Calculations with LDA in CP2K are run on one candidate at a time to find which of 14 crystals of four elements has an effective hole mass of 1.355 mₑ, within 0.050 mₑ. Structural relaxation was done in a separate, earlier step with PBE, and the values here were computed on the resulting structures.

The following table lists the candidates together with their band gap, which earlier calculations had already provided.

| candidate | structure | band gap (eV) |
|---|---|---|
| NaLaZr2O6 | Amm2 | 3.3 |
| Mg3Zn2CdO6 | P3m1 | 0.7 |
| SiGeSn2O8 | Immm | 0.9 |
| Sc8AlInN10 | P-1 | 0.4 |
| RbLaZr2O6 | Amm2 | 3.0 |
| KLaZr2O6 | Amm2 | 3.1 |
| ZrTi2Pb3O9 | P4mm | 1.8 |
| Si2GeSnO8 | Cmm2 | 1.9 |
| ZrSi3Ge2N8 | Pm | 2.2 |
| YScIn2N4 | Fmmm | 1.1 |
| Zn3GaInO6 | R3m | 0.8 |
| MgZnCdO3 | Cm | 0.6 |
| ScZnInO4 | R3m | 1.6 |
| Al12SbAs8P3 | Cm | 1.4 |

For crystals of four elements, earlier results show that the band gap and the effective hole mass mostly rise together, with a larger band gap usually meaning a larger effective hole mass. This pattern guided which candidates were tried.

For Zn3GaInO6, the first crystal tried, the result is 0.836 mₑ.

Since the value lies below the target, the search moves to a larger band gap and takes ZrTi2Pb3O9 (1.8 eV), which yields 0.561 mₑ.

Contrary to the rule of thumb, ZrTi2Pb3O9 took the value further from the target. The band gap evidently does not decide the outcome by itself, and the search goes on. To bring the value up, the search turns to KLaZr2O6, which has a larger band gap of 3.1 eV. Its result is 1.373 mₑ.

This crystal is therefore the one the search was looking for, found after three runs.